The question here is at which share of Al replaced by Zn the maximum gap near the Fermi level of Al4AsP3 (Pm) reaches 1.466 eV, within 0.010 eV. I answered it with LDA calculations in VASP 6.6.1. I should say that runs are possible at 0, 6.25, 12.5 and 25 % and at nothing in between.

The first setting tried was 25 %, and it gave 1.319 eV. The first run was at one end of the available settings, and its result came out too low. That leaves only the settings on one side, so the next run used 12.5 %, which gives 1.463 eV. This result is close enough to 1.466 eV, so no further runs are needed. The search took two runs in total.